I want to find the biaxial strain in the (001) plane at which the density of GdScO3 (Pnma) reaches 6.473 g/cm³, within 0.010 g/cm³, using rigid-ion Morse calculations in LAMMPS 22 Jul 2025. For this, I am restricted to runs at 0, +1, +2 and +3 %.

Run 1 at 0 %: 6.544 g/cm³.

Result is too high. From physics, stretching a crystal usually lowers its density. Next I ran +1 %, and it gave 6.467 g/cm³. That matches 6.473 g/cm³ within tolerance. Done.